Search over pressure for YSc2Ga3N6 (P3m1). Goal: lattice parameter c = 14.8789 Å within 0.0100 Å. Runs: PBEsol, VASP. Runs are available only at 0, 3, 6 and 9 GPa.

Run 1, at 0 GPa: 15.0845 Å. Because pressure usually shortens the lattice parameters, a value that is too high calls for a step toward 3 GPa. Run at 3 GPa: 15.0131 Å. From a linear fit to the last two runs, target near 8.6 GPa. Closest setting 9 GPa gives 14.8819 Å. The result is close enough to 14.8789 Å. Search ends.